For SiGe (zinc blende), which share of Si replaced by Sn brings the maximum zone-centre vibration frequency to 376.7 cm⁻¹, within 7.0 cm⁻¹? We calculate it with SOGGA11, using VASP 6.6.1. The available runs are at 0, 25, 50, 75 and 100 % only.

At 50 % the result is 361.9 cm⁻¹. Too low, and with a single point the direction is unclear. A second run at 75 % gives 351.8 cm⁻¹.

Fit a straight line to the last two results and the target lands at roughly 13 %. At 25 %, the nearest setting, we get 378.5 cm⁻¹. This is close enough to 376.7 cm⁻¹, within the tolerance. The search ends after three runs.

Laid out in one table, in the order they were done, the runs look like this:

\begin{tabular}{lr}
\hline
share replaced (\%) & max. vibration at Γ (cm⁻¹) \\
\hline
50 & 361.9 \\
75 & 351.8 \\
25 & 378.5 \\
\hline
\end{tabular}